I want to find, among 12 crystals of space group Cm, one with an effective hole mass of 1.0 mₑ, within 0.1 mₑ. I compute the candidates one after another with PBE in Quantum ESPRESSO 7.5.

Earlier calculations give the following band gap for the candidates.

| candidate | band gap (eV) |
|---|---|
| Al3Ga2SbP4 | 0.8 |
| Ga3As2P | 0.6 |
| BaPb3S2O10 | 3.5 |
| Al5GaN6 | 3.6 |
| Y2In3BP6 | 0.3 |
| ZnCd3Te2Se2 | 0.4 |
| Zn4CdO5 | 0.3 |
| Sc2Al3GaN6 | 1.4 |
| Na5Sb5P6H2 | 0.4 |
| YSc4B2N7 | 0.8 |
| Al6AsPN4 | 2.2 |
| MgZn2CdO4 | 0.8 |

I guide the choice by a trend seen in earlier results for crystals of space group Cm: those with a larger band gap mostly have a larger effective hole mass.

I begin with MgZn2CdO4 and obtain an effective hole mass of 0.6 mₑ. Since the result falls short of the target, I choose Sc2Al3GaN6, with a larger band gap of 1.4 eV. It yields 0.4 mₑ. For Sc2Al3GaN6, the value went the wrong way, contrary to the rule of thumb, so the band gap does not decide everything. I go on. With the result below the target, I go to a larger band gap and calculate Al6AsPN4 (2.2 eV). It gives 1.0 mₑ. The result is close enough to 1.0 mₑ, so this crystal is my answer.